# Adjusting the strain along [010] under uniaxial stress to obtain a given density in GeSnO4 (Cmmm)

At which strain along [010] under uniaxial stress does the density of GeSnO4 (Cmmm) come to 6.799 g/cm³, within 0.010 g/cm³? I answered this with calculations using rigid-ion Morse in LAMMPS. Only -3, -1.5, 0, +1.5 and +3 % can be used as settings.

The first run, at 0 %, gives 6.644 g/cm³. I found the value to be too low. As stretching a crystal usually lowers its density, the next setting to try was -1.5 %, and it gave 6.718 g/cm³. Drawing a straight line through the two most recent results puts the target at roughly -3.1 %. The nearest setting I can use is -3 %. It gives 6.792 g/cm³. This is within the tolerance of the target, so I stopped the search here.